# Which of the films that contain zinc has the wanted ionisation energy

The question was which of 11 films that contain zinc had an ionisation energy of 4.99 eV, within 0.08 eV. I calculated the ionisation energy for one candidate at a time with PBE in CP2K. The structures were not relaxed in these runs, as that had already been done with PBEsol.

Values of band gap for all candidates were available from earlier calculations, as follows:

```
candidate	crystal structure	film	band gap (eV)
Zn3SeS2(11-20)	P3m1	7.7 Å	2.32
MgZn3Hg2O6(100)	C2	5.1 Å	1.85
TiZnO3(11-20)	R-3	5.1 Å	2.81
ZnSiN2(100)	Pna2_1	7.9 Å	2.21
ZnSnO3(001)	–	12 Å, O at the surface	1.58
ZnSe(11-20)	wurtzite	7.9 Å	2.21
ZnGeAs2(11-20)	R3m	8.0 Å	0.24
BaZn2As2(101)	–	8 Å, As at the surface	0.63
Zn2SeS(11-20)	R3m	7.8 Å	2.24
ZnP2(001)	P4_32_12	9.2 Å	1.44
Zn2SO(010)	Cm	5.2 Å	2.24
```

For films that contain zinc, a larger band gap had mostly gone with a higher ionisation energy in earlier results. I chose candidates with that in mind.

The search began with Zn2SO(010), for which I got 6.17 eV. Too high, so I moved to a smaller band gap and tried ZnP2(001), whose band gap is 1.44 eV. The result was 5.00 eV. With this crystal inside the tolerance, the search was complete after two runs.